## Controlling the mean nearest-neighbour distance of Ba2ZrPbO6 (I4/m) by biaxial strain in the (001) plane

At what biaxial strain in the (001) plane does the mean nearest-neighbour distance of Ba2ZrPbO6 (I4/m) reach 2.2365 Å within 0.0009 Å? Runs with PBEsol in GPAW settle this. Calculations are available only at -0.8, 0, +0.8 and +1.6 %, so the answer must be chosen from these settings.

In the first run, at −0.8 %, the value obtained is 2.2224 Å. The value so far is too low. Since stretching a crystal usually moves its atoms apart, the next run uses 0 %, which gives 2.2314 Å.

A straight line through the last two runs reaches the target near +0.45 %. The nearest available setting, +0.8 %, gives 2.2363 Å. This agrees with the target of 2.2365 Å within the tolerance, so the search ends after three runs.